Goal: the biaxial strain in the (0001) plane at which the density of Al3Ga2BN6 (P31m) reaches 4.389 g/cm³, within 0.010 g/cm³. Calculations with PBEsol in VASP answer this. Runs are possible only at -2, -1, 0, +1 and +2 %.

At −2 %, the first run gives 4.569 g/cm³.

It is known that stretching a crystal usually lowers its density. With the value too high, the next setting is 0 %, and it gives 4.430 g/cm³.

A linear estimate from the last two runs puts the target near +0.6 %. We run at +1 %, the closest available setting, and get 4.366 g/cm³.

Neither 0 % nor +1 %, adjacent among the available settings, comes within tolerance of the target, although 4.389 g/cm³ lies between their results. The nearer one is +1 % (4.366 g/cm³). Interpolating linearly, the target would be reached at about +0.6 %.